I want the biaxial strain in the (0001) plane that brings the mean nearest-neighbour distance of HfWN2 (P-6) to 2.084 Å, within 0.001 Å, and I find it through PBE calculations in VASP 6.6.1. In this workflow I am limited to the settings -2.25, -1.5, -0.75 and 0 %.

The run at 0 % comes first and gives 2.101 Å. So far the result has been too high. Stretching a crystal usually moves its atoms apart, which is why I chose -0.75 % for the next run. The result was 2.093 Å. Drawing a straight line through the last two points, I expect the target at about -1.59 %. The run at -1.5 %, the nearest setting, gives 2.084 Å. That is within the tolerance, so the search stops here.

All runs described so far are summarized below, listed in the order they were made.

```
strain (%),mean nearest-neighbour distance (Å)
0,2.101
-0.75,2.093
-1.5,2.084
```